Here we search for the biaxial strain in the (100) plane that gives Cu4Ag (C2/m) a volume per atom of 13.208 Å³, with a tolerance of 0.009 Å³, by running MACE-MPA-0 calculations in MACE. Runs are available at -1, 0, +1 and +2 % and at no other settings.

The first run, at +1 %, gives 13.356 Å³. It helps to recall that stretching a crystal usually gives it more volume. With the value too high, this points us toward 0 %, which gives 13.295 Å³. A straight line through the last two runs reaches the target at about -1.4 %. The nearest available setting is -1 %, which gives 13.207 Å³. That is within the tolerance, and no further runs are needed.